This section looks for one among 11 crystals that contain strontium with an effective hole mass of 2.6 mₑ, within 0.1 mₑ. Candidates are calculated one at a time with PBE in VASP.

The table below lists the minimum direct gap of each candidate. These values come from earlier calculations.

\begin{tabular}{lr}
\hline
candidate & minimum direct gap (eV) \\
\hline
K2SrSnCl6 (P4/mmm) & 1.723 \\
SrMn2O4 (Fddd) & 1.789 \\
Sr2Hf3PbO9 (P4/mmm) & 3.180 \\
SrZr2PbO6 (P4mm) & 3.338 \\
Sr2Zr2Se3O3 (Pmmm) & 0.825 \\
Sr4NbAlO8 (C2/m) & 2.619 \\
Sr3HfTi2O9 (P4/mmm) & 2.104 \\
SrSnSe2 (R-3m) & 1.075 \\
Sr3Hf2SnO9 (P4/mmm) & 3.123 \\
Sr2YInTe5 (Cmc2\_1) & 0.850 \\
SrMoGeO6 (P312) & 1.972 \\
\hline
\end{tabular}

Earlier results for crystals that contain strontium show that those with a larger minimum direct gap mostly have a larger effective hole mass. This guides the choice.

First, Sr4NbAlO8 is calculated. The result is 2.9 mₑ. The result is too high. The next candidate is SrMoGeO6, with a smaller minimum direct gap of 1.972 eV. It gives 2.6 mₑ. This crystal is the one sought. The search took two runs.